Goal: among 8 crystals that contain arsenic, find one with a minimum optical phonon frequency of 36.67 cm⁻¹ within 2.00 cm⁻¹. The minimum optical phonon frequency is computed with PET-OMat-S in UPET for one candidate after another.

I collected the bulk modulus of the candidates from earlier calculations in the following table.

```
candidate            bulk modulus (GPa)
AlGa2In2As5 (I-4m2)               55.64
Al5As2P3 (Cm)                     75.85
Al4AsP3 (Amm2)                    78.88
In5Sb2As2P (Cm)                   44.05
AlIn3BiAs3 (R3m)                  44.18
Ga4SbAsP2 (R3m)                   58.63
ScZnAsSe (R3m)                    50.78
Ga4SbAs2P (R3m)                   55.74
```

My choice follows a trend from earlier results for crystals that contain arsenic: a higher bulk modulus mostly means a higher minimum optical phonon frequency. For Ga4SbAs2P, the first candidate, I get 41.20 cm⁻¹. The value lies above the target, which points to a lower bulk modulus. The next candidate is AlGa2In2As5, with 55.64 GPa, and it yields 45.95 cm⁻¹. This is against the rule of thumb: AlGa2In2As5 lies further from the target than before. Other factors besides bulk modulus play a part, so I keep searching. Since the result is above the target, I picked a crystal with a lower bulk modulus: ScZnAsSe, at 50.78 GPa. It gives 38.56 cm⁻¹. That matches the target of 36.67 cm⁻¹, and the search ends after three runs.